We search for the biaxial strain in the plane normal to [001] that brings the band gap of TiO2 (rutile) to 1.96 eV within 0.01 eV, using PBE in the unnamed code. We can run calculations only at 0, +0.6, +1.2, +1.8, +2.4 and +3 %.

We start at +1.8 % and obtain 1.92 eV. The value falls short of the target. A single run gives no direction, so we try +3 % next and get 1.96 eV. This lies within the tolerance around the target of 1.96 eV, so the search stops after two runs.